The lattice parameter c of SrSn2PbO6 (P-6m2) as a function of pressure: locating the target

The question for SrSn2PbO6 (P-6m2) is at which pressure its lattice parameter c reaches 5.400 Å, within 0.004 Å. We are answering it with PBEsol calculations in VASP. For now, the set of settings we can run is limited to 0, 1.5, 3 and 6 GPa.

Starting from 0 GPa, we get 5.447 Å.

So far the result is too high. Since pressure usually shortens the lattice parameters, we moved to 3 GPa next, and that gave 5.401 Å.

We are now within the tolerance of the target, so no further runs are needed. In total the search took two runs.